The density of Cd2HgSeS2 (P3m1) and the biaxial strain in the (0001) plane needed to hit the target

I wanted to find the biaxial strain in the (0001) plane at which Cd2HgSeS2 (P3m1) has a density of 6.18 g/cm³ (tolerance 0.01 g/cm³), so I ran VASP 6.6.1 with PBEsol at several settings. Any run I do has to be at one of -2.4, -1.6, -0.8 and 0 %, as no other settings are possible.

My first run, at 0 %, gave 6.02 g/cm³.

The last result was too low, and since stretching a crystal usually lowers its density, -1.6 % was the sensible next setting. That run gave 6.12 g/cm³.

A straight line through the last two runs reaches the target at about -2.56 %. The nearest setting I could use was -2.4 %, and it gave 6.18 g/cm³.

Close enough to the target, so I stopped here.